At which strain along [1-100] under uniaxial stress does the transverse strain of GaAlP2 (R3m) reach 0.9 %, within 0.1 %? To answer this, we ran PET-OMAD-S calculations in UPET. Keep in mind that results exist only at -3, -1.5, +1.5 and +3 %.

We start at +1.5 %, which gives -0.4 %. The value so far is too low. Since a crystal that is stretched in one direction usually shrinks across it, the next setting to try is -1.5 %, which gives 0.4 %. Drawing a straight line through the last two results puts the target near -3.4 %. The nearest setting we can use is -3 %, with a result of 0.8 %. It is within the tolerance, so the search is done after three runs.